Candidates from a set of 16 crystals that contain gallium are calculated one at a time with PET-OMAD-S in UPET 0.3.1, until one shows a Young's modulus of 56.82 GPa within 2.00 GPa. For each candidate, the formation energy is known from earlier calculations and appears in the table below.

| candidate | structure | formation energy (eV/atom) |
|---|---|---|
| AlGa3SbAs3 | Cm | -0.27 |
| GaAlAs2 | P3m1 | -0.36 |
| GaInP2 | R3m | -0.27 |
| GaAlP2 | P-4m2 | -0.48 |
| Ga5AsP4 | I-4m2 | -0.38 |
| AlGaIn6As8 | Pm | -0.22 |
| BaGaCuP2 | I-4m2 | -0.62 |
| AlGaBiAs | R3m | -0.05 |
| GaCd3N | Pm-3m | 0.45 |
| Ga2CdSnSb4 | Cm | -0.04 |
| GaIn5P6 | P31m | -0.23 |
| Al2Ga2InAs5 | R3m | -0.32 |
| Al3GaSbAs3 | Cm | -0.32 |
| GaIn5Sb6 | P3m1 | -0.07 |
| Sc3GaPb | Pm-3m | -0.23 |
| GaB3P4 | P-43m | -0.24 |

In earlier results for crystals that contain gallium, the Young's modulus is mostly lower where the formation energy is higher. This guides which candidate we examine next.

The search begins with Al2Ga2InAs5, which yields 83.37 GPa.

Being above the target, this points to a crystal with a higher formation energy, and AlGaIn6As8, at -0.22 eV/atom, yields 67.15 GPa.

Since the result is too high, the next candidate has a higher formation energy. For GaIn5Sb6 (-0.07 eV/atom), we obtain 50.16 GPa.

Search terminated without result. From the results so far and the search rule, the sought crystal should have a formation energy between -0.22 eV/atom and -0.07 eV/atom. None of the untried candidates falls in this interval. Closest value obtained: 50.16 GPa, for GaIn5Sb6.